Calculations with LDA in VASP are used to find, among 9 point defects in crystals that contain germanium, one with a defect formation energy of 1.627 eV within 0.100 eV. Each calculation treats a single candidate.

The following table lists the candidates together with their outward shift of the neighbours, taken from earlier calculations.

| candidate | crystal structure | defect | mean outward shift of neighbours (Å) |
|---|---|---|---|
| Hf3Cu4Ge2 | P-62m | Cu vacancy (9-fold site), cell of 26 atoms | -0.092 |
| NbGe2 | P6_222 | Ge-on-Nb antisite, cell of 27 atoms | 0.054 |
| Pt6SiGe2 | P-62m | Pt-on-Ge antisite, cell of 27 atoms | 0.117 |
| MgGeN2 | Pna2_1 | N vacancy (site 1 of 2), cell of 31 atoms | -0.021 |
| SiGe2Pb | P3m1 | Pb vacancy (next to 4 Ge), cell of 31 atoms | -0.678 |
| Si9Ge3N16 | P1 | N vacancy (site 8 of 16), cell of 27 atoms | -0.094 |
| SiGeO4 | Pc | Ge-on-Si antisite, cell of 24 atoms | 0.117 |
| Ge7C | P-43m | Ge vacancy (next to 4 Ge), cell of 31 atoms | -0.405 |
| Ge2Sn | P3m1 | Ge vacancy (next to 4 Ge), cell of 23 atoms | -0.575 |

In earlier results for point defects in crystals that contain germanium, the outward shift of the neighbours and the defect formation energy mostly rise together, a larger outward shift of the neighbours corresponding to a higher defect formation energy. This trend directs the search.

The search begins with the Pb vacancy in SiGe2Pb. Its defect formation energy is 0.560 eV.

Too low a result calls for a larger outward shift of the neighbours. The candidate the Ge vacancy in Ge7C, at -0.405 Å, gives 1.589 eV.

The crystal sought has thereby been found, after two runs in total.